**Finding the strain along [100] under uniaxial stress at which Pd2GeBi (Cm) has a desired transverse strain**

This study addressed the strain along [100] under uniaxial stress required for a transverse strain of 0.437 % in Pd2GeBi (Cm), within 0.040 %. The transverse strain was calculated with PBE using Quantum ESPRESSO. Only the settings -1, -0.5, +0.5 and +1 % were available for the calculations.

The first run, at +0.5 %, gave -0.196 %. The value obtained so far was too low. Since a crystal that is stretched in one direction usually shrinks across it, the search moved to -0.5 %, which gave 0.205 %. Drawing a straight line through the last two points gave an estimate of about -1.08 %. The nearest available setting was -1 %, which gave 0.421 %. With this value within the tolerance, the search ended.

The runs were performed in the sequence given in the following table.

| strain (%) | transverse strain (%) |
|---|---|
| 0.5 | -0.196 |
| -0.5 | 0.205 |
| -1 | 0.421 |